To find the biaxial strain in its plane that brings the band gap of V2O5 (single layer) to 2.08 eV (within 0.01 eV), I ran a series of PBEsol+U calculations in VASP 6.6.1. I took the crystal structures from an earlier relaxation with PBE and did not relax them again. The only settings I can do runs at are -0.75, 0, +0.75 and +1.5 %.

First I tried 0 %. That gives 2.02 eV.
The value is below the target, and with a single point I can't tell the direction, so I tried +1.5 % next, which gives 1.94 eV.
Fitting a straight line to the last two points puts the target near -1.12 %, so I ran the closest available setting, -0.75 %, and got 2.08 eV.
This is close enough to 2.08 eV, so no further runs were needed.